At which pressure does the density of CdSnO2 (P4mm) come to 7.009 g/cm³, within 0.020 g/cm³? This question is addressed by LDA calculations performed with the unnamed plane-wave code. The search is restricted to the discrete settings 0, 0.5, 1 and 2 GPa.

Starting at 0.5 GPa, we obtain 6.910 g/cm³.

The result to date is too low. It is established that pressure raises the density, so the search continues with 1 GPa, for which a value of 7.005 g/cm³ is obtained. The target is reproduced within the tolerance, and the search terminates at this point.